**Adjustment of strain along [1-100] under uniaxial stress to reach a prescribed band gap for YGaIn2O6 (R3)**

The strain along [1-100] under uniaxial stress at which the band gap of YGaIn2O6 (R3) reaches 2.54 eV within 0.01 eV is sought. It is determined by r2SCAN calculations with the unnamed code. Relaxation of the crystal structures had been carried out with PBE in advance. Calculations can be carried out only at -2, -1, 0, +1 and +2 %.

At 0 %, a value of 2.57 eV is obtained.
The value is too high. To find which way to go, a run at +1 % is made, giving 2.53 eV.
With this, 2.54 eV is matched within the tolerance after two runs, and the search is closed.
An exact 2.54 eV would correspond to about +0.75 %, as interpolated between the runs.